### Finding the pressure that gives RbLuAsI (R3m) a chosen minimum direct gap

For RbLuAsI (R3m), we look for the pressure at which the minimum direct gap comes to 1.88 eV, within 0.01 eV. Each run is a calculation with PBEsol in the unnamed code. Calculations are available only at the following settings: 0, 1, 2 and 4 GPa.

The first run, at 1 GPa, gives 1.92 eV. The value is too high. Since one run cannot tell us in which direction to move, we try a second setting, 0 GPa, and obtain 1.99 eV. Taking the last two runs and joining them with a straight line, we expect the target at roughly 1.6 GPa. The closest available setting, 2 GPa, gives 1.85 eV. The search ends without a matching setting. Between 1 GPa and 2 GPa, which lie next to each other, the result passes through 1.88 eV, but neither of them comes within the tolerance. Of the two, 2 GPa is closer, with 1.85 eV. Interpolating linearly, the target would be reached at about 1.6 GPa.